### Which share of O replaced by S brings AlWO4 (Cmmm) to the wanted density?

This report tracks a search: we vary the share of O replaced by S for AlWO4 (Cmmm) until its density reaches 6.988 g/cm³ within 0.100 g/cm³, calculating with AM05 in SIESTA. We restrict the search to 0, 12.5, 62.5, 87.5 and 100 %, since the setup allows runs at these settings only.

The first run, at 87.5 %, gives 5.159 g/cm³. This is too low, and one run does not show which way to go, so we make a second run at 62.5 %. It gives 5.816 g/cm³. The last two runs define a straight line that meets the target at roughly 18 %. We take 12.5 %, the nearest available setting, and obtain 7.052 g/cm³. The result matches 6.988 g/cm³ within the tolerance, and the search stops after three runs.